At which biaxial strain in the (0001) plane does the density of Zr2CN (R-3m) come to 7.088 g/cm³, within 0.010 g/cm³? Calculations with PBEsol in VASP 6.6.1 answer this. Only the settings -1, -0.5, 0, +0.5 and +1 % can be used for the calculations.

The search begins at +1 %. The result is 6.942 g/cm³. The value so far is too low. Since stretching a crystal usually lowers its density, the next run moves to +0.5 %, which gives 6.989 g/cm³. From the last two runs, a linear estimate places the target near -0.55 %. The run at -0.5 %, the nearest available setting, gives 7.085 g/cm³. That is within the accepted range of the target, so the search finishes here.

All of the runs described above appear in the table below, listed in order of execution.

| strain (%) | density (g/cm³) |
|---|---|
| 1 | 6.942 |
| 0.5 | 6.989 |
| -0.5 | 7.085 |